We search 10 point defects in crystals that contain nitrogen for a defect formation energy of 7.6 eV, within 0.3 eV, and calculate the defect formation energy for one candidate at a time with PBE in VASP.

Earlier calculations give the outward shift of the neighbours of each candidate, as listed below.

| candidate | crystal structure | defect | mean outward shift of neighbours (Å) |
|---|---|---|---|
| AlBN2 | Cm | B vacancy (site 2 of 2), −0.5% biaxial strain in the (001) plane, cell of 31 atoms | 0.2 |
| Ti3TlN | Pm-3m | Tl vacancy, cell of 34 atoms | 0.0 |
| GaAlN2 | P3m1 | Ga vacancy (site 2 of 2), cell of 31 atoms | 0.2 |
| YSc5N6 | C2/m | Sc vacancy (site 1 of 3), cell of 23 atoms | 0.2 |
| Al2GaInN4 | Pm | Al-on-In antisite, cell of 32 atoms | −0.2 |
| HfTi3CN3 | P4/mmm | Ti-on-Hf antisite, cell of 32 atoms | 0.0 |
| ScAl2Ga3N6 | Cm | N vacancy (site 1 of 6), cell of 35 atoms | 0.0 |
| SrMg2N2 | P-3m1 | N vacancy, cell of 29 atoms | 0.1 |
| Hf7TiC4N4 | Pmm2 | C vacancy (next to 4 Hf and 2 Ti), cell of 31 atoms | 0.1 |
| AlBPN | P3m1 | N vacancy, −1% biaxial strain in the (0001) plane, cell of 35 atoms | 0.0 |

The choice follows a trend from earlier results. In point defects in crystals that contain nitrogen, the defect formation energy is mostly higher when the outward shift of the neighbours is larger.

Our first calculation treats the C vacancy in Hf7TiC4N4 and gives a defect formation energy of 1.9 eV.

Because the result is too low, we move to a larger outward shift of the neighbours and choose the B vacancy in AlBN2 (0.2 Å). Its result is 7.7 eV.

That is close enough to 7.6 eV, and the search ends with this crystal.